I search for the pressure at which the lattice parameter c of MgCdS2 (R-3m) comes to 17.87 Å, accepting a deviation of 0.04 Å. Each run is a PBE calculation in Quantum ESPRESSO. I can only carry out calculations at 0, 4, 8 and 12 GPa and at no other setting.

I start at 0 GPa, which gives 18.62 Å.
The result is too high. I know that pressure usually shortens the lattice parameters, so the next setting is 4 GPa. It gives 18.32 Å.
The last step went the right way but not far enough, so I go on to 8 GPa. It gives 18.07 Å.
A straight line through the last two runs reaches the target at about 11.2 GPa. The nearest available setting is 12 GPa, which gives 17.86 Å.
With this I have met the target of 17.87 Å after four runs.

I collect all of these runs in the following table, in the order in which I made them.

```
pressure (GPa)  c (Å)
0               18.62
4               18.32
8               18.07
12              17.86
```